The aim is to find the strain along [100] under uniaxial stress at which MgZnCd2Se4 (Amm2) has a mean nearest-neighbour distance of 2.4866 Å, to within 0.0004 Å. I use PET-OMAD-S+D3(BJ) in UPET. Available settings: -3.6, -2.4, -1.2 and 0 %. Calculations at other settings are not possible.

Starting at 0 %, I get 2.4945 Å. So far the result is too high. Because stretching a crystal usually moves its atoms apart, the next run used -2.4 %. It gives 2.4892 Å. The linear estimate from the last two runs is about -3.6 %. I run the closest setting, -3.6 %, and get 2.4865 Å. This result lies within the tolerance of the target, and I stop after three runs.